This section describes a search among 13 crystals of space group R-3m for a density of 8.549 g/cm³, allowing 0.400 g/cm³. Candidates are calculated one at a time with PET-OMat-S in UPET.

The table below gives the mean atomic mass of each candidate, which is known beforehand.

```
candidate	mean atomic mass (u)
CoRuSi4	45.4
In2Ni3	81.1
Zr3HfS8	59.1
Sc2Al3Fe	37.8
Nb3V2N5	45.1
SrGaCu2	71.1
Y4InAgHg2	122.4
CoNiW4	142.2
Al2Ni3Cu3	52.6
HgPSe2	97.4
Zr5SiN8	42.6
IrRu3	123.9
Al7Ag	37.1
```

The search is guided by a trend seen in earlier results for crystals of space group R-3m, namely that those with a higher mean atomic mass mostly also have a higher density.

For Al7Ag, the first candidate, the calculation yields 3.718 g/cm³. To raise the value, the next candidate is In2Ni3, with a higher mean atomic mass, namely 81.1 u. Its result is 8.699 g/cm³. This crystal therefore meets the target of 8.549 g/cm³ within the tolerance, and the search ends after two runs.